Finding among films that contain indium a crystal with a given surface energy

The target is a surface energy of 1.1 J/m², within 0.1 J/m², and the candidates are 9 films that contain indium. Calculations with PBEsol in the unnamed plane-wave code are run for one candidate after another. Previous calculations have determined the mean nearest-neighbour distance of each candidate. These values are collected in the table below.

\begin{tabular}{lrrr}
\hline
candidate & crystal structure & film & mean nearest-neighbour distance (Å) \\
\hline
YAlInN3(11-20) & P3m1 & 9.7 Å & 2.054 \\
Mg2InCuS4(100) & I-42m & 11.2 Å & 2.360 \\
In2TlP3(11-20) & P3m1 & 4.2 Å & 2.499 \\
AlIn2P3(010) & Imm2 & 12.2 Å & 2.422 \\
Lu3InN4(010) & C2/m & 5.0 Å & 2.185 \\
Ga3InSbAs3(010) & Cm & 10.4 Å & 2.491 \\
ScInS2(11-20) & P6\_3/mmc & 7.3 Å & 2.565 \\
In3Sn(010) & Cm & 5.5 Å & 2.876 \\
AlGaIn2As4(010) & Cm & 4.2 Å & 2.454 \\
\hline
\end{tabular}

Previous results for films that contain indium point to a common trend, in which candidates with a larger mean nearest-neighbour distance mostly have a lower surface energy. This trend is used to pick the next candidate. For the first candidate, ScInS2(11-20), the calculation gives 0.6 J/m². Since the value is too low, a candidate with a smaller mean nearest-neighbour distance is chosen next. This is AlIn2P3(010), whose mean nearest-neighbour distance is 2.422 Å, and its result is 0.7 J/m². To bring the value up, the next candidate should have a smaller mean nearest-neighbour distance. The choice is Mg2InCuS4(100), at 2.360 Å, which gives 1.1 J/m². That meets the target of 1.1 J/m² within the tolerance, and the search stops after three runs.